**Finding a crystal with a wanted bulk modulus among crystals that contain lithium**

This search goes through 11 crystals that contain lithium to find one with a bulk modulus of 43 GPa, within 2 GPa. The bulk modulus is calculated with PET-OMat-S in UPET, one candidate at a time.

Earlier calculations give the mean nearest-neighbour distance of each candidate, listed in the table below.

| candidate | structure | mean nearest-neighbour distance (Å) |
|---|---|---|
| BaCaLi2As2 | P-3m1 | 2.8490 |
| Na4Li8Hg3Pb | Pm-3m | 2.9951 |
| Li2Al3Ga | Pmmm | 2.5764 |
| Li3NiC4 | Immm | 1.7387 |
| Li2AlGaTe4 | I-4 | 2.6823 |
| NaLiCu2Se2 | P4mm | 2.6361 |
| LiCd2Ru | Heusler | 2.8127 |
| Li2Mg2BiAs | P2_1/m | 2.7386 |
| Li2Cu2WS4 | I-42m | 2.3479 |
| LiZn | CsCl type | 2.6726 |
| Li7VO6 | R3 | 1.9088 |

Earlier results for crystals that contain lithium show that those with a larger mean nearest-neighbour distance mostly have a lower bulk modulus. We can use this to guide the choice.

We begin with LiZn. Its calculated bulk modulus is 35 GPa. Because the result is too low, we choose Li2Al3Ga, whose mean nearest-neighbour distance of 2.5764 Å is smaller. Its result is 45 GPa. This is the crystal we were looking for, so the search is finished.